Finding a crystal with a wanted minimum direct gap among crystals that contain zinc

Which of 9 crystals that contain zinc has a minimum direct gap of 2.97 eV, within 0.08 eV? We compute the minimum direct gap one candidate at a time with vdW-DF-C09 in SIESTA. These calculations use structures relaxed with r2SCAN.

Listed below is the mean atomic mass of each candidate, already known:

```
candidate,mean atomic mass (u)
MgZn3S4 (Pm),43.59
K6ZnCdH10 (I-42m),23.47
MgZnCdO3 (Cmc2_1),41.68
MgZnSe2 (P3m1),61.91
Mg3Zn2CdO6 (Pm),34.34
MgZn7O8 (Cm),38.12
MgZnO2 (Pmmn),30.42
V2ZnO6 (C2/m),29.25
Zn4Si3GeN8 (P-4),33.15
```

Earlier results for crystals that contain zinc show that those with a higher mean atomic mass mostly have a smaller minimum direct gap, which guides the choice.

1. The first candidate is MgZnSe2, with a minimum direct gap of 1.79 eV.
2. Too low. Next is MgZn3S4, with the lower mean atomic mass of 43.59 u, giving 2.49 eV.
3. By a straight line through the last two results, the target lies at a mean atomic mass of about 31.03 u. The closest remaining crystal, MgZnO2 (30.42 u), gives 3.00 eV.

That is within tolerance. This crystal is the one looked for, and the search ends.